Using PBE in CP2K, candidates from 11 films that contain copper are calculated in turn to find a surface energy of 0.518 J/m², within 0.060 J/m².

The candidates, with mean nearest-neighbour distance as known from earlier calculations:

```
candidate,crystal structure,film,mean nearest-neighbour distance (Å)
ScCuS2(11-20),P3m1,9.3 Å,2.332
AlCuS2(110),I-42d,3.8 Å,2.222
Cu2Pd5(100),C2/m,16.4 Å,2.650
Al2NiCu(110),P4/mmm,6.1 Å,2.498
CuF2(001),P2_1/c,7.0 Å,1.898
GaCuSe2(110),I-42d,5.9 Å,2.404
CuAg2Sn(010),P2_1/m,7.0 Å,2.794
AlNiCu(100),Imm2,5.5 Å,2.451
TiCuO2(11-20),R-3m,7.3 Å,1.919
TiCu(001),P4/nmm,11.9 Å,2.602
ScCu2PS2(100),I4/mmm,7.3 Å,2.345
```

For films that contain copper, earlier calculations found a higher surface energy mostly where the mean nearest-neighbour distance is larger. The next candidate is picked on that basis.

The first candidate is TiCuO2(11-20). Its surface energy comes out as 0.925 J/m². That is too high, so the next candidate should have a smaller mean nearest-neighbour distance: CuF2(001), with 1.898 Å, which gives 0.505 J/m². Close enough to 0.518 J/m², so this crystal is the one looked for.